Target: a band gap of 2.15 eV within 0.02 eV for CaSe (rock salt). Variable: thickness of a film with (001) faces. Calculations: PBEsol, GPAW. Given: calculations can be carried out at 5.9, 8.8, 11.8 and 14.7 Å and at no intermediate or further setting.

First run, at 11.8 Å: 2.08 eV. Since the value is too low and one run cannot show the direction, the next run is at 5.9 Å. It gives 2.34 eV. The target lies between the results at 5.9 Å and 11.8 Å, so 8.8 Å, between them, is next. It gives 2.14 eV. This is close enough to the target, and the search ends here after three runs.